### Screening crystals that contain zinc for a target band gap

This search covers 12 crystals that contain zinc. It seeks a band gap of 0.44 eV (tolerance 0.09 eV) and calculates it with PBEsol+U in VASP 6.6.1 for one candidate at a time.

Earlier calculations give the following mean nearest-neighbour distance for the candidates.

| candidate | structure | mean nearest-neighbour distance (Å) |
|---|---|---|
| Mg5ZnO6 | C2/m | 2.09 |
| ZnSnAsP | I2_12_12_1 | 2.42 |
| ZnAlSeN | R3m | 2.06 |
| ZnAu2SiSe2S2 | C2 | 2.28 |
| ScZnGaO4 | R3m | 1.95 |
| Zn2SiGeP4 | I-4 | 2.29 |
| ZnAg2SiSe2S2 | C2 | 2.29 |
| Li2ZnSiSe2S2 | C2 | 2.26 |
| ZnGa4CdO8 | F-43m | 1.99 |
| ZnCu2SiSe2S2 | C2 | 2.24 |
| Zn5HgS6 | P3m1 | 2.30 |
| MgZnSi2Sb2As2 | C2 | 2.48 |

Guide for crystals that contain zinc, from earlier results: a larger mean nearest-neighbour distance mostly comes with a smaller band gap. Calculated first, Mg5ZnO6 has a band gap of 3.97 eV. Too high, so next is ZnSnAsP, with its larger mean nearest-neighbour distance (2.42 Å). It comes out at 0.51 eV. That matches the target of 0.44 eV, so this is the crystal sought. The search ends after two runs.